Searching crystals of two elements for a target elastic constant C11

The search covers 11 crystals of two elements. The goal is an elastic constant C11 within 10.0 GPa of 132.7 GPa, computed with AM05 in VASP for one candidate after another. Earlier calculations give the volume per atom of each candidate:

| candidate | structure | volume per atom (Å³) |
|---|---|---|
| LaO | rock salt | 16.5 |
| SiO2 | P3_221 | 13.4 |
| GaP | wurtzite | 20.1 |
| AlIr | CsCl type | 13.3 |
| Y2Se3 | P-3m1 | 26.0 |
| Co3Pt | Cu3Au type | 11.6 |
| ZnS | zinc blende | 19.4 |
| LaP | rock salt | 26.8 |
| GaSb | zinc blende | 28.7 |
| CdS | zinc blende | 25.1 |
| BeSe | zinc blende | 17.0 |

Among crystals of two elements, a larger volume per atom has mostly gone with a lower elastic constant C11 in earlier results, and the search uses this.

1. We begin with ZnS. Its elastic constant C11 comes out as 104.4 GPa.
2. The value is too low. Moving to a smaller volume per atom, we take BeSe, whose volume per atom is 17.0 Å³, and obtain 129.2 GPa.

This is the crystal the search was looking for. It took two runs.